## Matching a wanted formation energy within crystals that contain cadmium

The task is to find, among 10 crystals that contain cadmium, a crystal whose formation energy is −0.85 eV/atom within 0.04 eV/atom. Calculations with LDA in CP2K treat one candidate after another.

Known from earlier work, the volume per atom of each candidate is shown below.

```json
[
  {"candidate": "CdSnO3", "structure": "R-3", "volume per atom (Å³)": 12.633},
  {"candidate": "Zn2CdSnO4", "structure": "P3m1", "volume per atom (Å³)": 13.921},
  {"candidate": "Cd3Sb2", "structure": "Pn-3m", "volume per atom (Å³)": 29.613},
  {"candidate": "Zn3Cd2S5", "structure": "R3m", "volume per atom (Å³)": 20.836},
  {"candidate": "ZnCd2S3", "structure": "Imm2", "volume per atom (Å³)": 22.331},
  {"candidate": "Cd4PbS5", "structure": "I4/mmm", "volume per atom (Å³)": 20.499},
  {"candidate": "ZnCd3Se8", "structure": "R-3", "volume per atom (Å³)": 22.537},
  {"candidate": "CdAgAsO4", "structure": "Cmcm", "volume per atom (Å³)": 12.922},
  {"candidate": "Cd3HgTe2SeS", "structure": "P3m1", "volume per atom (Å³)": 29.768},
  {"candidate": "Cd2HgTe2Se", "structure": "P3m1", "volume per atom (Å³)": 31.659}
]
```

Among crystals that contain cadmium, a larger volume per atom has mostly gone with a higher formation energy in earlier results, and the search uses this.

1. The calculation for CdSnO3, the first candidate, gives −1.60 eV/atom.
2. The last value is too low. A larger volume per atom points to ZnCd3Se8, at 22.537 Å³, which gives −0.32 eV/atom.
3. The last two results, joined by a straight line, reach the target at a volume per atom of about 18.436 Å³. Next comes Cd4PbS5, the closest left at 20.499 Å³, which gives −0.58 eV/atom.
4. Since the value exceeds the target, Zn2CdSnO4 follows, with a smaller volume per atom of 13.921 Å³. It yields −1.26 eV/atom.

No crystal meeting the condition was found in four runs. Taken together with the guiding rule, the results narrow the wanted volume per atom to the interval between 13.921 Å³ and 20.499 Å³. The untried candidates all lie outside it, so the search ends. The closest value obtained was −0.58 eV/atom, for Cd4PbS5.